### Finding the biaxial strain in the (001) plane that gives MnNiF4 (Cmmm) a chosen mean nearest-neighbour distance

For MnNiF4 (Cmmm), we look for the biaxial strain in the (001) plane that gives a mean nearest-neighbour distance of 2.007 Å (within 0.002 Å). Calculations with PBEsol in VASP will tell us. We can only run the calculation at a fixed set of settings. These are -2, -1, 0, +1 and +2 %.

We begin with a run at 0 %. It returns 2.017 Å. So far the value is too high. Since stretching a crystal usually moves its atoms apart, the search moves to -1 %. That run gives 2.007 Å. The result lies within the tolerance. The search is over after two runs.